The question addressed is at which biaxial strain in the (001) plane the volume per atom of Mn3FeNi4 (P4/mmm) reaches 11.54 Å³, within 0.01 Å³. This is answered by PBEsol calculations in VASP. Calculations can be carried out only at the following settings: -2, -1, 0, +1 and +2 %.

A first run was made at 0 %, giving 11.59 Å³. It is known that stretching a crystal usually gives it more volume. As the current value is too high, -1 % is chosen for the next run, and a value of 11.55 Å³ is obtained. This agrees with the target of 11.54 Å³ within the tolerance. The search is therefore completed, after two runs.